## Finding the strain along [001] under uniaxial stress at which SnO2 (I4_1/amd) reaches a target minimum direct gap

At which strain along [001] under uniaxial stress does the minimum direct gap of SnO2 (I4_1/amd) come to 1.85 eV, within 0.01 eV? This was determined from LDA (VWN) calculations in FLEUR. Prior to these calculations, all structures were relaxed with LDA. Within this study, runs can be made at 0, +1, +2 and +3 % and at no other setting.

We started at 0 %, which gives 2.05 eV.

+2 % was tried next, because the first run, made at the end of the range of settings, gave a value that was too high and left candidates on one side only. It gave 1.92 eV.

Linear estimation from the last two results places the target near +3.1 %, so we ran +3 %, which yields 1.85 eV.

Since this result is within the tolerance, no further runs were needed. In total, the search took three runs.